We look for the share of Cl replaced by F that brings the band gap of ZrCl2 (single layer) to 1.14 eV, with a tolerance of 0.03 eV. Each run uses PBEsol in VASP. Only the settings 0, 33.3, 66.7, 83.3 and 100 % are available for runs.

Run one uses 83.3 % and returns 1.41 eV. The value is above the target. A single run gives no direction, so you try 66.7 % next and get 1.27 eV. That step helps but falls short, so you go on to 0 %, which yields 1.00 eV. The last two runs, joined by a straight line, suggest about 35 %. The closest available choice is 33.3 %, and it yields 1.12 eV. That meets the target within the tolerance. The search ends here, after four runs.